The task is to find, among 12 crystals of 5 elements, one whose bulk modulus is 47.10 GPa, within 6.00 GPa. I calculate candidates one by one with PBE in CP2K 2026.2. The table below lists the formation energy of each candidate from earlier calculations.

```
candidate      structure  formation energy (eV/atom)
HfSiGeSnO8          Pmmm                       -2.09
Al2GaInSb2As2       Fmm2                       -0.25
NaLiTaNbO6            R3                       -2.62
AlGa2In3As3P3       P31m                       -0.29
BaSrTiSnO6          Pmm2                       -2.58
LaTaSiGeO8         I-4m2                       -2.48
BaSrHfTiO6         F-43m                       -3.27
HfTi2TaSi4Ge4       C222                       -0.41
AlGa2InSb2As2         Cm                       -0.24
HfSiGeSnO8          Cmm2                       -2.15
ZrHfTiSiO8         I-4m2                       -3.15
BaSrZrTiO6         F-43m                       -3.20
```

Among crystals of 5 elements, a higher formation energy mostly goes with a lower bulk modulus, according to earlier results. That guides which candidate I try.

AlGa2In3As3P3 goes first, at 57.92 GPa.

That is too high, so I take a crystal with a higher formation energy next: AlGa2InSb2As2, whose formation energy is -0.24 eV/atom. It gives 49.49 GPa.

It falls within the tolerance, so this crystal is the one, found after two runs.